We are looking for a crystal among 12 sheets that contain selenium whose energy above the bulk is 0.288 J/m², give or take 0.009 J/m². Each candidate is calculated separately with PBE+D3(BJ) in GPAW 26.7.0. Here are the layer spacings of the candidates, all from earlier calculations.

```
candidate,form,layer spacing (Å)
Zr2TeSe2S,2 layers,6.2651
MoSe2,5 layers,6.3729
Hf3TiSe8,2 layers,6.0663
Ga3In3Se4S2,2 layers,8.0947
Ga3In3Te2Se4,2 layers,8.2700
VPt2Se6,2 layers,5.3894
GaIn2Se3,2 layers,8.2266
Ga3InSe2S2,2 layers,7.9907
Zr3TaSe8,2 layers,6.0695
AlAuSe2,4 layers,5.4266
VAlSe2S2,2 layers,5.8312
Ga4SeS3,2 layers,7.7965
```

The choice is guided by what earlier results show for sheets that contain selenium: where the layer spacing is larger, the energy above the bulk is mostly lower.

1. The first candidate is VAlSe2S2, and its energy above the bulk comes out as 0.473 J/m².
2. Too high. We pick Ga4SeS3, whose layer spacing is larger at 7.7965 Å, and obtain 0.294 J/m².

That matches the target within the tolerance, and the search ends with this crystal.